## Finding the biaxial strain in the (001) plane that gave ZrHf3Te3Se5 (Pm) a set volume per atom

The question was at which biaxial strain in the (001) plane the volume per atom of ZrHf3Te3Se5 (Pm) came to 25.716 Å³, within 0.090 Å³. This was answered by r2SCAN+rVV10 calculations in VASP 6.6.1. We could run the calculations at -4.5, -3, -1.5 and 0 %, and at no other settings.

A first calculation at 0 % gave 27.589 Å³. The value so far was too high. Since stretching a crystal usually gives it more volume, the next run used −3 %, on the side this pointed to, and gave 26.333 Å³. Fitting a straight line to the last two runs gave about −4.5 %. The closest setting on hand, −4.5 %, was run next and gave 25.737 Å³. This result was close enough to the target of 25.716 Å³, within the tolerance, and the search was finished.